Calculations with PBEsol in VASP are used to locate the strain along [110] under uniaxial stress at which the volume per atom of ZrCoBi (half-Heusler) equals 19.18 Å³ to within 0.01 Å³. Runs are available only at -1.5, -0.75, 0, +0.75 and +1.5 %.

At 0 %, the starting point, the result is 19.29 Å³. The result so far is too high. Since stretching a crystal usually gives it more volume, the next run uses −1.5 %, which gives 19.18 Å³. This is within the tolerance, and the search ends.